Among 12 crystals that contain oxygen, I wanted to find one with a band gap of 2.81 eV, allowing 0.10 eV. Rather than calculating all of them, I computed the band gap with PBEsol in GPAW for one candidate after another. The crystal structures used here had previously been relaxed with PBE+D3(BJ). The following table shows the mean atomic mass for each candidate, known in advance.

```
candidate  structure  mean atomic mass (u)
AlGaO3           R3m                    29
ZnCd2SnO4       Amm2                    59
HfNbGe2O8       Pmm2                    45
NbWO4          P-6m2                    57
VOF3            Pnc2                    25
ZrO2       CdI2 type                    41
ZnCdSn2O4       I4mm                    60
CuSn3O4         P4mm                    60
ZnSn3O4         P4mm                    61
CdMoTeO6     P-42_1m                    48
ZrMo2O8        P-3m1                    37
ZnSnO3          C2/m                    46
```

Earlier results for crystals that contain oxygen show that those with a higher mean atomic mass mostly have a smaller band gap. I use this to guide the choice of the next candidate. The search starts with ZnSnO3. Its band gap is 1.47 eV. This is too low, so I turned to a crystal with a lower mean atomic mass: ZrMo2O8, whose mean atomic mass is 37 u. It gives 2.81 eV. The search is over: this is the crystal that meets the target of 2.81 eV.